The aim is to find which of 12 crystals that contain sodium has a Young's modulus of 67 GPa, within 4 GPa. The Young's modulus is calculated for one candidate at a time with SevenNet-0+D3(BJ) in SevenNet 0.13.0.

Earlier calculations give the following values of formation energy for the candidates.

```
candidate,structure,formation energy (eV/atom)
Na3AlGeSe,Ima2,-0.510
NaTi2BiO6,Fm-3m,-2.453
NaLi3Ta2Nb2O12,Cm,-2.464
KNa4AgSb2,R-3m,-0.402
NaBiAsBr,R3m,-0.770
NaPH4O5,P2_1/m,-1.691
NaTa3O8,Pmmn,-2.775
NaLi7F8,Fm-3m,-2.955
Na2Nb4O11,C2/m,-2.481
Na2Sr6BiSbO12,R-3,-2.394
KNa4AuSb2,R-3m,-0.473
NaYSO,Pmm2,-2.154
```

Among crystals that contain sodium, a higher formation energy has mostly come with a lower Young's modulus in earlier results. The search used this to decide which candidate to try.

The first calculation, for Na2Nb4O11, gives 60 GPa. Since the value is too low, the next candidate is NaTa3O8, with a lower formation energy of -2.775 eV/atom. Its result is 68 GPa. The search stopped here, since this crystal gives the required value within the tolerance.